Matching a set band gap within crystals that contain indium

Which of 13 crystals that contain indium has a band gap of 0.51 eV, within 0.08 eV? The band gap is calculated for one candidate at a time with LDA in GPAW. The crystal structures had been relaxed beforehand with PBEsol. For all candidates, the mean atomic mass is known beforehand:

```
candidate     structure  mean atomic mass (u)
Ga4In4Sb5As3       Pmm2                 98.23
Ba2InSbSe5       Cmc2_1                100.68
LiInSe2            R-3m                 69.93
In3SbP2            Imm2                 88.03
YScInN3            P3m1                 48.45
InAgSO              R3m                 67.69
Ti3Mn3InBi         Amm2                 79.03
ScAl2InN4            Pm                 33.72
AlInP2           Pmc2_1                 50.94
AlInB6N8             Cm                 19.92
AlInO3             R-3c                 37.96
MnInCdCu           P4mm                 86.43
ScGaIn2N4            Cm                 50.04
```

Earlier results for crystals that contain indium show that those with a higher mean atomic mass mostly have a smaller band gap. This guides the choice.

The search starts with Ga4In4Sb5As3, which gives 0.00 eV. The result falls short of the target. Next is a crystal with a lower mean atomic mass, MnInCdCu (86.43 u), which gives 0.00 eV. The value is below the target, so LiInSe2 comes next. Its mean atomic mass, 69.93 u, is lower, and its result is 0.70 eV. From the last two points, a linear estimate points to a mean atomic mass of roughly 74.41 u. Ti3Mn3InBi, with 79.03 u, is the nearest candidate left. Its result is 0.00 eV. After four runs, no match was found. The results so far and the rule that guided the search place the wanted mean atomic mass between 69.93 u and 79.03 u, and no untried candidate falls in that range. The closest result was that of LiInSe2, at 0.70 eV.